I wanted to find the biaxial strain in its plane at which MoBr2O2 (single layer) has an electron affinity of 5.517 eV (tolerance 0.007 eV), so I ran GPAW 26.7.0 with PBE at several settings. Of all the settings, only -0.5, 0, +0.5 and +1 % are open to me for runs.

I started at 0 % and got 5.466 eV.

Since the value was too low and one run says nothing about the direction, I checked +0.5 % too and found 5.417 eV.

A straight line through the last two runs reaches the target at about −0.52 %. The nearest setting I could use was −0.5 %, and it gave 5.515 eV.

That meets the target: at −0.5 % the value is 5.515 eV. It took three runs in all.